Question: which of 9 crystals of space group C2/m has a shear modulus of 131 GPa, within 1 GPa? The shear modulus is calculated for one candidate at a time with PBEsol in SIESTA.

Earlier calculations give the following volume per atom for the candidates.

\begin{tabular}{lr}
\hline
candidate & volume per atom (Å³) \\
\hline
HfZn3AlGa2 & 17.4 \\
TiO2 & 11.9 \\
Ca2LaTaO6 & 14.1 \\
Bi4PBrO4 & 18.9 \\
NaCu3S2 & 15.9 \\
Sc2AlInN4 & 10.9 \\
HfTiSn2S8 & 22.0 \\
Bi4PClO4 & 18.5 \\
Mg3ZnSe4 & 20.2 \\
\hline
\end{tabular}

For crystals of space group C2/m, volume per atom and shear modulus have mostly moved in opposite directions in earlier results: a larger volume per atom, a lower shear modulus. Candidates are picked accordingly.

First run on Bi4PBrO4: 35 GPa. Since the value is below the target, Sc2AlInN4 follows, with its smaller volume per atom of 10.9 Å³. It gives 131 GPa. The target was 131 GPa, and this crystal meets it. Search stopped after two runs.